Screening crystals that contain niobium by Young's modulus

This page tracks a search among 13 crystals that contain niobium. The goal is a Young's modulus of 228.5 GPa, give or take 10.0 GPa. Candidates are calculated one by one with PET-OMAD-S in UPET.

Earlier calculations cover the volume per atom of each candidate. The values are collected in this table.

```json
[
  {"candidate": "Hf3NbN4", "structure": "R-3m", "volume per atom (Å³)": 11.151},
  {"candidate": "TiNbRu6", "structure": "P4/mmm", "volume per atom (Å³)": 14.012},
  {"candidate": "TaNb2N3", "structure": "R32", "volume per atom (Å³)": 10.660},
  {"candidate": "TaNb3Bi4", "structure": "Pmm2", "volume per atom (Å³)": 22.435},
  {"candidate": "Ta2NbW3", "structure": "Cmmm", "volume per atom (Å³)": 16.524},
  {"candidate": "Ti4TaNbRu6", "structure": "Amm2", "volume per atom (Å³)": 14.608},
  {"candidate": "Ta2Nb4AsP5", "structure": "Imm2", "volume per atom (Å³)": 15.800},
  {"candidate": "TaNbB2", "structure": "P4/mmm", "volume per atom (Å³)": 11.989},
  {"candidate": "Zr2Nb3C2N3", "structure": "Cm", "volume per atom (Å³)": 11.295},
  {"candidate": "NbWMo2", "structure": "Pm", "volume per atom (Å³)": 15.902},
  {"candidate": "Zr2HfNb2N5", "structure": "R3m", "volume per atom (Å³)": 11.175},
  {"candidate": "HfNb2Si3", "structure": "Cmmm", "volume per atom (Å³)": 16.034},
  {"candidate": "ZrTa3Nb4N8", "structure": "P3m1", "volume per atom (Å³)": 10.586}
]
```

We pick candidates using earlier results for crystals that contain niobium. In that group, a larger volume per atom mostly means a lower Young's modulus. For Zr2Nb3C2N3, the first candidate, we get 360.3 GPa. The result is above the target. The next candidate should have a larger volume per atom. We take NbWMo2, whose volume per atom is 15.902 Å³, and get 234.2 GPa. This crystal matches the target within the tolerance. The search is done.